This search targets a minimum direct gap of 2.95 eV, within 0.10 eV, among 12 crystals of space group R3m. Each candidate is calculated separately with WC in Quantum ESPRESSO. The crystal structures were relaxed beforehand with r2SCAN.

For all candidates, the mean atomic mass is available beforehand:

| candidate | mean atomic mass (u) |
|---|---|
| RbClO3 | 33.8 |
| AlGa3TlP5 | 59.5 |
| Zn2Cd2SeS3 | 66.3 |
| Mg4CdS5 | 37.0 |
| Al3GaAs3P | 50.8 |
| SnPb4TeS4 | 120.3 |
| Zn4CdS5 | 53.4 |
| AlBN2 | 16.5 |
| RbS3Cl | 43.4 |
| YSc2Ga2N5 | 38.8 |
| VCu3SeS3 | 52.1 |
| YSc2Al2N5 | 30.3 |

Among crystals of space group R3m, previous calculations indicate that those with a higher mean atomic mass tend to have a smaller minimum direct gap. The search uses this trend.

We start with SnPb4TeS4, which gives 0.22 eV. This is too low, so a crystal with a lower mean atomic mass follows: Zn2Cd2SeS3, with 66.3 u. It gives 0.35 eV. The value is too low. Next comes AlBN2, with a lower mean atomic mass of 16.5 u, giving 3.92 eV. The last two results, joined by a straight line, point to a mean atomic mass of roughly 30.0 u. YSc2Al2N5, with 30.3 u, is nearest among those left and returns 1.20 eV. No remaining candidate has a mean atomic mass in the expected range of 16.5 u to 30.3 u, a range that follows from the results and the search rule together. The search therefore stops after four runs. The closest result is 3.92 eV, for AlBN2.